I looked for a crystal among 12 crystals of space group P3m1 with a formation energy of -0.78 eV/atom within 0.06 eV/atom, calculating one candidate at a time with PBE in SIESTA.

For every candidate, the mean atomic mass is known in advance:

\begin{tabular}{lr}
\hline
candidate & mean atomic mass (u) \\
\hline
HfTiMoN3 & 60.72 \\
Ge3Sn & 84.15 \\
Ta2V3CN4 & 58.28 \\
CuPtAsI & 115.11 \\
InCuSn & 99.03 \\
AlGa2B3N6 & 23.57 \\
ScGa2InO6 & 39.52 \\
SiSnPbC & 91.50 \\
Hg4SeS3 & 122.19 \\
Ga2SbAs & 84.03 \\
Al3CoRh & 48.56 \\
Ta2Mo2CN3 & 75.98 \\
\hline
\end{tabular}

Earlier results for crystals of space group P3m1 point to a rule that holds for most of them: a higher mean atomic mass goes with a higher formation energy. The candidates were picked on that basis.

First candidate: Ta2V3CN4, giving -1.10 eV/atom.

Too low. I moved to a higher mean atomic mass with Ta2Mo2CN3 (75.98 u), which gives -0.78 eV/atom.

This is the crystal I was looking for, so the search ends here.